The pressure at which AlP (zinc blende) reaches a set density

The density of AlP (zinc blende) depends on the pressure. The aim is a value of 2.362 g/cm³, within 0.007 g/cm³. The runs use WC in SIESTA. Calculations are available only at 0, 1.5, 3 and 6 GPa.

The search starts at 3 GPa. The result is 2.397 g/cm³.

A result that is too high calls for a change of setting. The change is chosen because pressure raises the density. 0 GPa is taken next. It yields 2.319 g/cm³.

A linear estimate from the last two runs puts the target near 1.7 GPa. The closest setting that can be used is 1.5 GPa. The run there gives 2.359 g/cm³.

The target of 2.362 g/cm³ is reached within the tolerance. The search ends after three runs.